Here the goal is a density of 4.41 g/cm³ for Al5Ga3N8 (P-4), within 0.01 g/cm³, and the setting to vary is biaxial strain in the (100) plane. All runs use PBE in VASP 6.6.1. Settings other than -3.6, -2.4, -1.2 and 0 % could not be run, so only those values are covered.

First try: 0 %, which gives 4.28 g/cm³. So far the result is too low, and stretching a crystal usually lowers its density. That points to -1.2 %, and running it gave 4.33 g/cm³.

Drawing a straight line through the last two points puts the target near -3.1 %. At -3.6 %, the closest setting available, the result is 4.45 g/cm³. From a linear estimate through the last two runs, the target should be near -2.8 %. The closest available setting, -2.4 %, gives 4.39 g/cm³. In the end no available setting works. The target, 4.41 g/cm³, lies between the results of the neighbouring settings -3.6 % and -2.4 %, and both fall outside the tolerance. -2.4 % is closest, at 4.39 g/cm³, and a straight-line estimate between the two puts the target near -2.8 %.